We search for the pressure that brings the density of SiPbC2 (Pmm2) to 6.819 g/cm³, with a tolerance of 0.010 g/cm³. Each run uses rev-vdW-DF2 in VASP. The choice of settings is limited to 0, 0.5, 1, 1.5 and 2 GPa.

Starting at 1 GPa gives 6.954 g/cm³. The value so far is too high. Since pressure raises the density, the next run uses 0.5 GPa. It gives 6.890 g/cm³. A straight line through the last two points hits the target at about −0.05 GPa. At 0 GPa, the closest available, we obtain 6.821 g/cm³. The deviation from the target of 6.819 g/cm³ is within the tolerance, so no further runs are needed.